# Co2Cu3 (R-3m): setting the volume per atom by means of biaxial strain in the (0001) plane

This section describes a search for the biaxial strain in the (0001) plane that brings the volume per atom of Co2Cu3 (R-3m) to 11.50 Å³, within 0.05 Å³. All runs use EAM in LAMMPS 22 Jul 2025. The set of admissible settings is restricted to -3, -1.5, 0, +1.5 and +3 %.

An initial calculation at +1.5 % yields 11.78 Å³. With the value too high, the relation that stretching a crystal usually gives it more volume determines the side on which to continue. The run at 0 % returns 11.53 Å³. The result matches the target within the tolerance, and the workflow stops after two runs.